### Determination of the biaxial strain in the plane normal to [001] at which HfN (rock salt) attains a target shortest interatomic distance

We searched for the biaxial strain in the plane normal to [001] that brought the shortest interatomic distance of HfN (rock salt) to 2.207 Å, within 0.003 Å, using r2SCAN calculations performed with the unnamed code. The grid of settings comprised -3, -2.5, -2, -1.5, -1, -0.5 and 0 % only.

At -3 %, the initial calculation yielded 2.195 Å. The result was too low. It is known that stretching a crystal usually moves its atoms apart. The search therefore moved to -2.5 %, and this run gave 2.206 Å. The value was within the tolerance, and the search was complete after two runs.